Which of 12 crystals of space group R32 has a density of 4.49 g/cm³, within 0.20 g/cm³? We calculate the density for one candidate at a time with PBE in VASP.

The mean atomic mass of each candidate is already known and appears in the table below.

```
candidate      mean atomic mass (u)
Sc2TiBiO6                        44
CeIn2PbO6                        67
Mg5Ge                            32
Cs3Rb5Pb2Cl12                    76
BaAl2SnO6                        41
Li5Bi                            41
Be2TlBO3F2                       35
TiO2                             27
Sr2Au3Sb3O8                      79
Au3Pb2Sb3O8                      94
Sc2PbB2Se7                       73
Sc4Se3O3                         46
```

The search draws on earlier results for crystals of space group R32, which show that a higher mean atomic mass mostly comes with a higher density.

First, we calculate Sc2TiBiO6 and obtain 5.70 g/cm³. The result lies above the target. We move to a lower mean atomic mass and take Mg5Ge (32 u), which yields 2.50 g/cm³. This is too low, so the next candidate has a higher mean atomic mass: BaAl2SnO6, at 41 u. It gives 5.87 g/cm³. A straight line through the last two results puts the target at a mean atomic mass of about 37 u. Of the remaining candidates, Be2TlBO3F2 comes nearest (35 u) and gives 4.47 g/cm³. With this result, the crystal matches the target, and the search finishes.